The question is which biaxial strain in its plane gives PbIF (single layer) an ionisation energy of 6.633 eV, allowing 0.008 eV. It is settled by PBE calculations in GPAW. Runs exist for -1.5, -0.75, 0, +0.75 and +1.5 % only.

A first calculation at +0.75 % returns 6.601 eV. Too low, and with only one point the trend is unknown. A run at -0.75 % gives 6.525 eV.

The last two runs, joined by a straight line, point to roughly +1.38 %. +1.5 % is the closest setting available and yields 6.633 eV. The search is complete after three runs, since the result lies within the tolerance.